Among 13 films that contain aluminium, the task is to find a crystal whose electron affinity is 3.58 eV to within 0.03 eV. The electron affinity is calculated with PBE, in Quantum ESPRESSO 7.5, candidate by candidate.

For each candidate, the band gap from earlier calculations is as follows.

```
candidate	crystal structure	film	band gap (eV)
AlGa2SbAs2(11-20)	P3m1	8.4 Å	0.952
AlGa2AsP2(11-20)	P3m1	7.9 Å	1.248
NbAlO4(001)	C2/m	12.4 Å	3.268
Al2GaAs2P(100)	I-4m2	6.0 Å	0.308
YAlGaN3(100)	P2_1	10.2 Å	1.870
Al5As3P2(11-20)	R3m	4.0 Å	2.067
Al2GaSb3(11-20)	P3m1	4.4 Å	1.291
Al2InSbP2(010)	–	12 Å, Sb at the surface	0.316
Al2GaP3(010)	Imm2	17.5 Å	1.198
AlInSe3(10-10)	R32	5.9 Å	1.193
Al2PN(100)	P-4m2	5.3 Å	0.231
Al2InN3(110)	Cmc2_1	14.7 Å	1.639
AlInO3(100)	C2/m	12.8 Å	2.404
```

Earlier results suggest that, within films that contain aluminium, the electron affinity is mostly smaller where the band gap is larger. This informs the next choice.

The search starts with AlInSe3(10-10), which gives 4.41 eV. As the value is above the target, Al5As3P2(11-20) is chosen next for its larger band gap of 2.067 eV. It yields 3.71 eV. The straight line through the two latest results meets the target at a band gap near 2.229 eV. The next candidate, AlInO3(100) (2.404 eV), returns 4.22 eV. The result for AlInO3(100) moved away from the target, against the rule of thumb, so the band gap is not all that counts. The search continues. As the value is above the target, NbAlO4(001) is chosen next for its larger band gap of 3.268 eV. It yields 3.57 eV. Close enough to 3.58 eV, so this crystal is the one looked for.